At what share of Ga replaced by In does the lattice parameter c of Ga3AlAs4 (Pm) come to 13.73 Å, within 0.04 Å? To find out, calculations were run with PET-OMat-S in UPET 0.3.1. Calculations are available only at the settings 0, 16.7, 50, 83.3 and 100 %.

The first run, at 100 %, gives 14.08 Å. First run: extreme setting, value too high. Only the settings on one side remain, so 83.3 % comes next. Result: 13.95 Å.

A linear estimate from the last two results places the target near 55 %. The closest setting that can be used is 50 %, and it yields 13.71 Å. The result falls within the tolerance, which ends the search after three runs.